The task is to pick from 11 crystals that contain gallium one whose volume per atom is 23.107 Å³, to within 0.200 Å³. I run GFN1-xTB calculations in tblite 0.8.0 for one candidate after another.

For every candidate the mean atomic mass is known beforehand:

| candidate | structure | mean atomic mass (u) |
|---|---|---|
| Al2GaInP4 | P1 | 45 |
| GaInAs2 | Cm | 84 |
| AlGa2InAs4 | R3m | 73 |
| GaInP2 | Amm2 | 62 |
| Al3GaSbAs3 | Pm | 62 |
| GaB4As2N3 | R3m | 30 |
| GaAl3As4 | P-43m | 56 |
| Ga4BiAs3 | P-4m2 | 89 |
| GaIn2BP4 | P-4m2 | 54 |
| Al4GaP5 | I-4m2 | 33 |
| Al2Ga2As2PN | Pm | 49 |

Among crystals that contain gallium, a higher mean atomic mass has mostly gone with a larger volume per atom in earlier results, and this guides my choice.

For Al2Ga2As2PN, my first candidate, I obtain 19.853 Å³. To bring the value up I need a higher mean atomic mass, so I calculate Al3GaSbAs3 (62 u) and find 23.031 Å³. With this I have found the crystal for the target of 23.107 Å³ after two runs.